Target: a volume per atom of 20.489 Å³ ± 0.020 Å³ for GaAlP2 (P3m1). Setting varied: strain along [0001] under uniaxial stress. Method: r2SCAN, run in VASP 6.6.1. Only the settings -1.6, -0.8, 0, +0.8 and +1.6 % are available for runs.

The search starts at 0 %, which gives 20.377 Å³. +0.8 % is chosen next, because the value is too low and stretching a crystal usually gives it more volume. It gives 20.487 Å³. The target 20.489 Å³ is met within the tolerance, and the search ends.